## The density of Co3NiSi8 (Cmmm) as a function of the pressure

Using MACE with MACE-MPA-0, we search for the pressure at which the density of Co3NiSi8 (Cmmm) equals 5.11 g/cm³ to within 0.02 g/cm³. Only the following settings can be computed: 0, 5, 10 and 15 GPa.

A first run at 0 GPa gives a value of 4.88 g/cm³. The result is too low. Physics helps with the next choice here: pressure raises the density. Following this, we move to 10 GPa, which gives 5.11 g/cm³. This value is close enough to the target, so the search is finished.